**Screening crystals that contain yttrium for a given effective hole mass**

We search 13 crystals that contain yttrium for an effective hole mass of 0.51 mₑ, within 0.02 mₑ, calculating one candidate after another with PBEsol as implemented in the unnamed code. The table below summarizes what earlier calculations give for the band gap of each candidate.

| candidate | structure | band gap (eV) |
|---|---|---|
| Y2ScInN4 | R3m | 0.779 |
| YTaO4 | P2_1 | 3.118 |
| YScGaInN4 | R-3m | 0.722 |
| YGa2N3 | P2_1/m | 1.163 |
| Y2O3 | P-3m1 | 4.134 |
| Y3Ga2InN6 | P3m1 | 0.933 |
| YSc4InN6 | Pm | 0.464 |
| YAlAsN | P3m1 | 1.620 |
| YInAsN | P3m1 | 0.750 |
| Y3Ga2InN6 | Cm | 1.257 |
| YAlBN3 | P3m1 | 1.594 |
| NaYSeS | Cm | 1.903 |
| Y3Sc2InN6 | C2/m | 0.598 |

Looking at earlier results for crystals that contain yttrium, a larger band gap usually comes with a larger effective hole mass. The search makes use of this. Starting with Y3Ga2InN6 (P3m1), the calculation gives 0.66 mₑ. That is too high, so we turn to a crystal with a smaller band gap: Y3Sc2InN6, whose band gap is 0.598 eV. It gives 0.45 mₑ. A straight line through the last two results puts the target at a band gap of about 0.694 eV. Of the remaining candidates, YScGaInN4 (0.722 eV) comes closest, and it gives 0.51 mₑ. That settles it: this is the crystal the search set out to find.